### Strain along [010] under uniaxial stress needed for a target density of Zr3Ti3C2N4 (Pmm2)

Aim: find the strain along [010] under uniaxial stress at which the density of Zr3Ti3C2N4 (Pmm2) reaches 6.079 g/cm³, within 0.009 g/cm³. Calculations with r2SCAN in VASP answer this. Calculations can be done at -2.4, -1.2, 0, +1.2 and +2.4 % and at no other setting.

At 0 %, the first run gives 6.174 g/cm³. The value is too high. We know that stretching a crystal usually lowers its density. So we move to +1.2 %. The result is 6.128 g/cm³.

A straight line through the last two runs reaches the target at about +2.5 %. The nearest available setting is +2.4 %. It gives 6.083 g/cm³. This is close enough. The search stops.

The table gives every run in sequence.

```
strain (%)	density (g/cm³)
0	6.174
1.2	6.128
2.4	6.083
```